### Finding the biaxial strain in the (0001) plane at which Li2ZrF6 (P-31m) reaches a target volume per atom

Exercise: at which biaxial strain in the (0001) plane does the volume per atom of Li2ZrF6 (P-31m) reach 10.97 Å³, within 0.01 Å³? Calculations with PBEsol in Quantum ESPRESSO 7.5 answer this. We may compute the crystal at -1, -0.5, 0, +0.5 and +1 % and at no other setting.

At -1 %, the first run gives 10.90 Å³. Because stretching a crystal usually gives it more volume, a result that is too low calls for 0 % next. It gives 11.03 Å³. A straight line through the last two runs reaches the target at about -0.46 %. The nearest available setting is -0.5 %, which gives 10.97 Å³. Close enough to 10.97 Å³, within the tolerance. Done.

All runs described above appear in the table below, in the sequence in which they were carried out.

| strain (%) | volume per atom (Å³) |
|---|---|
| -1 | 10.90 |
| 0 | 11.03 |
| -0.5 | 10.97 |